**Searching crystals of three elements for a given longitudinal speed of sound**

Here the search is over 11 crystals of three elements for a longitudinal speed of sound of 5.2 km/s, allowing 0.1 km/s. The calculations are done one at a time with PW91 in GPAW.

Here is the volume per atom for each candidate, taken from earlier calculations:

| candidate | volume per atom (Å³) |
|---|---|
| Ga3AlAs4 (P-43m) | 23.791 |
| BaSnO3 (cubic perovskite) | 14.488 |
| GaAl3As4 (P-43m) | 23.595 |
| MgZnO2 (P4/mmm) | 9.844 |
| GaAlAs2 (P-4m2) | 23.696 |
| Na4H3F (Pm-3m) | 13.620 |
| Al4SbAs3 (P-43m) | 25.027 |
| ScInN2 (P4/mmm) | 12.221 |
| Na2HF (P4/mmm) | 13.279 |
| Na4HF3 (Pm-3m) | 13.001 |
| CaSnO3 (cubic perovskite) | 13.284 |

In crystals of three elements, the volume per atom and longitudinal speed of sound have tended to move in opposite directions in earlier results: a larger volume per atom mostly means a lower longitudinal speed of sound. That guides the search.

1. For the first calculation I took Ga3AlAs4. The result is 5.0 km/s.
2. Since the result is too low, I moved to a crystal with a smaller volume per atom, namely GaAl3As4 (23.595 Å³), which gives 5.5 km/s.
3. That is too high, so the next candidate should have a larger volume per atom: GaAlAs2, with 23.696 Å³. It gives 5.3 km/s.

This crystal matches the target within tolerance, which ends the search.